Which share of S replaced by Te gives W2MoSe3S3 (single layer) a band gap of 1.633 eV, to a tolerance of 0.020 eV? Runs with PBEsol in VASP settle the question. Runs can be performed only at 0, 33.3, 66.7 and 100 %.

The initial run is made at 66.7 % and gives 1.485 eV. This is too low, and a single run cannot show which way to move, so a second run is made at 100 %. It gives 1.340 eV.

From the last two runs, a linear estimate puts the target at about 33 %. At 33.3 %, the nearest setting to this, the result is 1.624 eV. This falls within the tolerance of the target, so the search ends.